Goal: among 15 crystals of two elements, a crystal with a minimum optical phonon frequency of 97.4 cm⁻¹ (within 4.0 cm⁻¹). Each candidate was run singly with PBEsol in the unnamed plane-wave code. Earlier calculations had given the bulk modulus for every candidate. These values are listed below.

| candidate | bulk modulus (GPa) |
|---|---|
| Pd3Si2 (P-3m1) | 171 |
| Pd5Sn (R32) | 188 |
| Th2Zn (I4/mcm) | 76 |
| Zr3N4 (I-43d) | 113 |
| Nb3Cu2 (I4/mmm) | 177 |
| Ta2Nb3 (R-3m) | 193 |
| TaMo (Cmmm) | 243 |
| CuAg3 (Cu3Au type) | 129 |
| Na2Zn (I4/mcm) | 18 |
| Ta3Pd2 (I4/mmm) | 219 |
| Zn3In2 (R-3m) | 51 |
| YCd3 (Fm-3m) | 69 |
| TiIr7 (Fm-3m) | 358 |
| SnO2 (Pbcn) | 183 |
| AcN (wurtzite) | 82 |

Previous results for crystals of two elements had shown that the minimum optical phonon frequency was mostly higher where the bulk modulus was higher. This was used to pick candidates. The search began with Nb3Cu2. Result: 105.2 cm⁻¹. The last result was above the target. Next was Pd3Si2, chosen for its lower bulk modulus of 171 GPa, and it gave 98.6 cm⁻¹. The value fell within the tolerance, so the search ended with this crystal.